This search looks for the strain along [001] under uniaxial stress that brings the uniaxial stress of Si3Sn3N8 (Pm) to -1.048 GPa. A deviation of up to 0.200 GPa is accepted. All runs use PBEsol in VASP 6.6.1. Only the settings -1.6, -0.8, +0.8 and +1.6 % were available for the runs.

At +0.8 %, the calculation yields 1.157 GPa. The value obtained so far is too high. Since more stretching needs more tensile stress, the search moves to -0.8 %. This run gives -1.111 GPa. The result falls within the tolerance. In total, the search took two runs. The exact target of -1.048 GPa would lie at roughly -0.756 %, by interpolation between the runs.